To find which of 11 crystals that contain arsenic has a density of 5.98 g/cm³ within 0.20 g/cm³, we run MACE-MPA-0 calculations in MACE 0.3.16, one candidate at a time.

We already know the mean atomic mass of each candidate, collected in the table below.

| candidate | mean atomic mass (u) |
|---|---|
| Pb2BiAsO6 (P4/mmm) | 79.4 |
| MoAs (WC type) | 85.4 |
| In5As4P (Cm) | 90.5 |
| Ga6Sb5As (Cm) | 91.8 |
| GaTlAsP (I-4m2) | 95.0 |
| AlGa2BAs4 (Pm) | 59.6 |
| Ga5InAs2N4 (Cm) | 55.8 |
| Ga5In3As8 (Cm) | 80.8 |
| Al2Ga4As5P (P1) | 61.5 |
| Al4Sb2AsP (I-4) | 57.2 |
| B4AsN3 (P-43m) | 20.0 |

The choice is guided by earlier results for crystals that contain arsenic: those whose mean atomic mass is higher mostly have a density that is higher.

Starting with MoAs, the calculation gives 8.88 g/cm³. Since the result is above the target, the next candidate should have a lower mean atomic mass. We pick Ga5InAs2N4 (55.8 u), which gives 5.85 g/cm³. It therefore matches the target of 5.98 g/cm³, and the search is complete.